# Control of the band gap of SiO2 (rutile) through the uniaxial strain along x

I searched for the uniaxial strain along x at which the calculated band gap of SiO2 (rutile) equals 5.48 eV within 0.02 eV. All runs used LDA in the unnamed code. I could run the calculations only at the following settings: 0, +0.6, +1.2, +1.8, +2.4 and +3 %.

My first calculation was made at 0 % and gave 5.81 eV. At the extreme setting used first, the result came out too high. This left settings on one side only, and the following run, at +0.6 %, gave 5.72 eV. From a straight line through the previous two runs, I estimated about +2.20 %. The nearest setting available was +2.4 %, where the value came out as 5.49 eV. The result meets the target of 5.48 eV within the tolerance, which ended the search after three runs.